Which of 11 crystals of three elements has an effective electron mass of 0.47 mₑ, to within 0.01 mₑ? I answer it with rSCAN in VASP 6.6.1, one candidate after another. The structures come from an earlier relaxation with PBE, not with the method used here. From earlier calculations, the candidates have the following values of band gap.

```
candidate	structure	band gap (eV)
Mg3ZnO4	Imm2	3.0
Al2SbAs	R3m	0.8
Sr2NF	R-3m	1.8
In2Ge2O7	C2/m	2.3
CsPbBr3	cubic perovskite	2.1
GaAlSb2	Cm	0.8
InBN2	R3m	1.0
HfGe5N8	Pm	2.0
ScAlO3	P3m1	3.9
Na2PbO2	C2/c	2.2
Al3InP4	P3m1	1.8
```

I let earlier results for crystals of three elements guide the choice. In those, the effective electron mass is mostly larger where the band gap is larger.

CsPbBr3 goes first, at 0.24 mₑ. That is too low, so I take a crystal with a larger band gap next: Mg3ZnO4, whose band gap is 3.0 eV. It gives 0.33 mₑ. Since the result lies below the target, I pick ScAlO3, whose band gap is larger at 3.9 eV. It gives 0.47 mₑ. It falls within the tolerance, so this crystal is the one, found after three runs.